The biaxial strain in the (0001) plane is varied until the strain normal to the plane of Zn3AlInO6 (R3m), calculated with PBE in VASP, lies within 0.20 % of 1.59 %. The choice is limited to -2, -1, +1 and +2 %, since runs are possible only there.

Starting at +1 %, the value is −0.82 %. The value so far is too low. Since a crystal that is stretched in a plane usually gets thinner across it, the next setting is −1 %, which gives 0.82 %. By a straight line through the last two points the target lies at about −1.9 %. The run at −2 %, nearest to it, gives 1.67 %. This meets the target of 1.59 % within the tolerance after three runs.